The task is to determine the pressure that brings the band gap of GeSiC2 (P-6m2) to 2.433 eV within 0.050 eV. All runs use GLLB-SC in GPAW. The geometries used here come from an earlier relaxation with rev-vdW-DF2. Runs are available only at the following settings: 0, 2, 4, 6 and 8 GPa.

The first run, at 4 GPa, gives 2.667 eV. Since the result exceeds the target and a single point gives no direction, a probe at 2 GPa follows. It returns 2.958 eV. By a linear estimate, the target lies at about 5.6 GPa. Running at the nearest available setting, 6 GPa, gives 2.421 eV. This is within tolerance of the target, and the search ends.